### Locating the thickness of a film with (001) faces at which ZnS (P4_2/mnm) attains a given mean nearest-neighbour distance

The aim was to find the thickness of a film with (001) faces for which ZnS (P4_2/mnm) has a mean nearest-neighbour distance of 2.260 Å, to a tolerance of 0.004 Å. Calculations were carried out with PBEsol in VASP 6.6.1. Runs are available at 3.8, 7.6, 11.4 and 15.2 Å and at no other settings.

An initial calculation at 7.6 Å returned 2.242 Å. The value is too low, and one point alone does not indicate the direction of the trend. A second run at 15.2 Å gave 2.268 Å. The results at 7.6 Å and 15.2 Å bracket the target. A run at the intermediate setting 11.4 Å yielded 2.259 Å. With this value inside the tolerance, the search was concluded.